**Matching a required mean nearest-neighbour distance within a set of crystals of two elements**

The search is for a crystal among 12 crystals of two elements whose mean nearest-neighbour distance is 2.14 Å within 0.05 Å. Calculations with LDA in the unnamed code are done for one candidate at a time. The mean atomic mass is already known for every candidate and is listed below.

```
candidate	structure	mean atomic mass (u)
ZnHg	P4/mmm	133.0
MoC2	P6_222	40.0
Nb2W	P-3m1	123.2
HfTe2	CdI2 type	144.6
Ga2O3	C2/m	37.5
MnPt	CsCl type	125.0
SiO2	P6_422	20.0
Mo3Ge	P6_3/mmc	90.1
BN	wurtzite	12.4
Ta8Cr	I4/mmm	166.6
TaSe2	P6_3/mmc	113.0
CeZn2	P6/mmm	90.3
```

Previous results on crystals of two elements were used as a guide. For these, a higher mean atomic mass has mostly been accompanied by a larger mean nearest-neighbour distance.

Starting with TaSe2, a value of 2.57 Å is found. To bring the result down, Mo3Ge was tried, having a lower mean atomic mass of 90.1 u. It gives 2.68 Å. For Mo3Ge, the result went the wrong way despite its mean atomic mass. Other factors besides mean atomic mass clearly play a part, so further candidates are calculated. To bring the result down, Ga2O3 was tried, having a lower mean atomic mass of 37.5 u. It gives 1.85 Å. From a straight line through the two most recent results, a mean atomic mass of about 55.9 u is expected to meet the target. MoC2, with 40.0 u, is nearest among those left and yields 2.11 Å. This is therefore the crystal that was being looked for, with the target of 2.14 Å met within tolerance.